**Determination of the share of S replaced by Se that gives WMoS4 (single layer) a prescribed mean nearest-neighbour distance**

The question considered here is at which share of S replaced by Se the mean nearest-neighbour distance of WMoS4 (single layer) reaches 2.455 Å, to within 0.003 Å. It is answered by calculations with PET-MAD-S 1.6 in UPET. It should be understood that results can be obtained solely at 0, 12.5, 62.5, 75 and 100 %.

A first calculation at 100 % yields 2.527 Å. The first run used a setting at one end of the available range, and its result was too high. Only settings on one side therefore remain, and the next run uses 62.5 %, which gives 2.454 Å.

This result agrees with the target of 2.455 Å within the tolerance, and the search ends after two runs. Exactly 2.455 Å would, on interpolation between the runs, correspond to a setting of about 63.0 %.